## Finding a crystal with a target electronic permittivity among crystals that contain fluorine

Suppose we need a crystal with an electronic permittivity of 2.17, within 0.20, and we have 14 crystals that contain fluorine to choose from. The electronic permittivity is calculated with PBEsol in Quantum ESPRESSO 7.5, one candidate at a time.

The table below lists the minimum direct gap of all candidates, taken from calculations done earlier.

```
candidate	minimum direct gap (eV)
Cd2HgF6 (P-3m1)	1.73
NaBF4 (Cmcm)	8.26
LaMg2Te3F (P-6m2)	1.40
Na4H3F (Pm-3m)	4.57
SrCdF4 (R-3m)	4.47
ZnHF (half-Heusler)	1.91
KBe2BO3F2 (R32)	6.23
BiCN2F (Cmcm)	1.51
ZnF2 (rutile)	3.44
Cs2NaInF6 (Fm-3m)	5.60
NaAsF6 (R-3)	5.12
BaClF (P4/nmm)	5.23
NaHF2 (R-3m)	7.02
PbBrF (P4/nmm)	2.46
```

For crystals that contain fluorine, earlier results suggest that a larger minimum direct gap usually goes together with a lower electronic permittivity. This gives us a useful hint about which candidate to try next.

A first calculation for Cd2HgF6 gives 3.21. Since the result is too high, the next candidate should have a larger minimum direct gap. PbBrF, at 2.46 eV, gives 5.54. Contrary to the rule, PbBrF takes us further from the target. Clearly the minimum direct gap alone does not decide the outcome, so we carry on. To bring the value down toward the target, we pick a crystal with a larger minimum direct gap, namely Cs2NaInF6 with 5.60 eV. It yields 2.38. Estimate by straight line: minimum direct gap ≈ 5.81 eV. Next KBe2BO3F2 (6.23 eV): 2.22. With this result we have found the crystal we were after, and no further calculations are needed. In total, the search for 2.17 took four runs.